Take La2O3 (Ia-3). We change its biaxial strain in the (111) plane until the birefringence is 0.005, within 0.001. The calculations are r2SCAN, done in the unnamed code. There are runs at 0, +0.8, +1.6 and +2.4 %. Those are the only settings we can use.

We start at +1.6 %. The result is 0.010. The result is too high. We need a second point to see the trend. At +2.4 % we get 0.017.

A linear estimate from the last two points puts the target near +1.03 %. We run at +0.8 %, the closest available setting. That gives 0.005. That result falls inside the tolerance. The search ends here, with three runs in total.